The biaxial strain in the (100) plane required for a prescribed mean nearest-neighbour distance in Ta2O5 (Cmmm)

For Ta2O5 (Cmmm), I determine with PBE calculations in CP2K the biaxial strain in the (100) plane at which the mean nearest-neighbour distance comes to 1.939 Å within 0.001 Å. I could only run calculations at -0.5, 0, +0.5 and +1 %, so the answer is restricted to these settings.

My first run, at 0 %, gives 1.933 Å.

At this point my result was too low. It is known that stretching a crystal usually moves its atoms apart, so the next setting I chose was +1 %, and it yielded 1.940 Å.

This matches the target of 1.939 Å within the tolerance, so I stopped the search after two runs.